Calculations with PBEsol in VASP 6.6.1 were used to find at which strain along [010] under uniaxial stress the volume per atom of TaNb2VO10 (Pm) came to 13.29 Å³, within 0.01 Å³. Only -2, -1, 0, +1 and +2 % were available as settings for the runs.

At 0 %, the first result was 13.37 Å³. The last value was too high. The next setting, −2 %, was taken from the side indicated by the fact that stretching a crystal usually gives it more volume, and the run gave 13.27 Å³. The runs at −2 % and 0 % bracketed the target. A run at −1 %, between the two, gave 13.32 Å³. The search closed with no setting inside the tolerance. The results for −2 % and −1 %, two neighbouring settings, lay on either side of 13.29 Å³. Of these, −2 % was closer, giving 13.27 Å³. A linear estimate put the target at roughly −1.6 %.

Every run mentioned above appears in the table below, in the order it was made.

\begin{tabular}{lr}
\hline
strain (\%) & volume per atom (Å³) \\
\hline
0 & 13.37 \\
-2 & 13.27 \\
-1 & 13.32 \\
\hline
\end{tabular}